CHGNet 0.3.0 calculations with the chgnet package locate the biaxial strain in the (001) plane giving HfTiSiGe (P2_1/m) a density of 8.109 g/cm³ (tolerance 0.008 g/cm³). Calculations are available only at 0, +0.8, +1.6 and +2.4 %.

Starting at +0.8 % gives 8.091 g/cm³. With the value too low, the next step follows from physics: stretching a crystal usually lowers its density. Hence 0 %, giving 8.130 g/cm³. Settings 0 % and +0.8 % are neighbours whose results enclose the target of 8.109 g/cm³. Neither is within tolerance, so no setting qualifies. The closest result, 8.091 g/cm³, comes from +0.8 %. A linear estimate places the target at about +0.43 %.